This section determines the thickness of a film with (100) faces at which the minimum direct gap of SnO2 (rutile) reaches 1.326 eV, within 0.030 eV. The answer is obtained from PBE+D3 calculations in CP2K 2026.2. The available runs are restricted to the settings 4.8, 7.2, 9.5 and 11.9 Å.

The first run, at 11.9 Å, gives 1.013 eV. Because the initial run was made at the extreme setting and its value was too low, the search could continue in one direction only. At 7.2 Å the value is 1.341 eV. This lies within the tolerance, and the search is complete after two runs.